The aim was a density of 5.899 g/cm³ for Ti2FeSe2S2 (C2/m), within 0.040 g/cm³, by adjusting the pressure. All runs were PBEsol calculations in VASP. I should mention that I'm limited to 0, 5, 10 and 20 GPa, and runs at any other setting aren't possible.

A first calculation at 10 GPa came out at 6.104 g/cm³. Because pressure raises the density, a value that is too high tells you which side of the range to search. I therefore went to 0 GPa and got 5.677 g/cm³. A linear estimate from the last two points puts the target at roughly 5.2 GPa, so the next run was at 5 GPa, the closest available setting, giving 5.904 g/cm³. That falls within the tolerance, so no further runs were needed.